Calculations with PBE in VASP determine at which biaxial strain in the (001) plane the minimum optical phonon frequency of SiC (zinc blende) reaches 768.29 cm⁻¹ within 1.00 cm⁻¹. Calculations are available only at -1, -0.5, +0.5 and +1 %.

Starting at +1 %, the result is 761.99 cm⁻¹. The first run used an extreme setting and gave a value below the target, so only settings on one side remain. The next is -0.5 %, which gives 780.29 cm⁻¹.

A linear estimate from the last two runs puts the target at about +0.48 %. The nearest setting available is +0.5 %, which gives 768.53 cm⁻¹. This lies within tolerance, so the search stops after three runs.